The pressure at which HfTaNb2C4 (Cmmm) reaches the wanted volume per atom

I looked for the pressure at which HfTaNb2C4 (Cmmm) has a volume per atom of 11.32 Å³, within 0.01 Å³. The runs used r2SCAN in GPAW 26.7.0. We can only run it at 0, 1.5, 3 and 4.5 GPa.

First I tried 1.5 GPa. The result was 11.43 Å³. The value so far is too high. We know that pressure lowers the volume per atom. So I tried 4.5 GPa next. It gives 11.32 Å³. This lies within the tolerance of the target. The search took two runs.